### Target volume per atom of Ca4BiPO (I4mm): search over biaxial strain in the (100) plane

Sought: the biaxial strain in the (100) plane at which Ca4BiPO (I4mm) has a volume per atom of 24.64 Å³, within 0.03 Å³. Calculated with PBE in VASP. Calculations can be run at -0.5, 0, +0.5 and +1 % only.

Starting at +1 % gives 25.21 Å³.

So far the result is too high, and because stretching a crystal usually gives it more volume, the search moves to +0.5 %: 25.02 Å³.

The last two runs, joined by a straight line, put the target at about −0.50 %. The run at −0.5 %, nearest available, gives 24.66 Å³.

This meets the target within the tolerance. The search ends after three runs.